Determination of the pressure at which AlIn2AsP2 (P3m1) attains a prescribed density

The pressure at which the density of AlIn2AsP2 (P3m1) attains 4.617 g/cm³, to within 0.020 g/cm³, is to be determined. For this purpose, calculations are carried out with PBEsol using Quantum ESPRESSO 7.5. The settings open to calculation are restricted to 0, 1.5, 3 and 6 GPa.

The first run, at 0 GPa, gives 4.449 g/cm³. Because the current result is too low and pressure raises the density, the search proceeds to 3 GPa. The value found there is 4.631 g/cm³. At 3 GPa, a value of 4.631 g/cm³ is obtained, which meets the target. In all, two runs were required. The setting at which exactly 4.617 g/cm³ would be reached is estimated by interpolation between the runs as about 2.77 GPa.